At which pressure does the lattice parameter c of GePb4C3 (P-4m2) reach 11.44 Å, within 0.02 Å? Calculations with r2SCAN in the unnamed code answer the question. Calculations are available only at 0, 2, 4 and 6 GPa.

The search begins at 0 GPa, which gives 11.64 Å. The value found up to this point is too high. Pressure usually shortens the lattice parameters, so the search moves to 2 GPa, where the result is 11.53 Å. By a linear estimate from the last two runs, the target lies at about 3.6 GPa. The closest setting that can be used is 4 GPa, and it gives 11.43 Å. The result is within the tolerance, and with that the search is complete after three runs.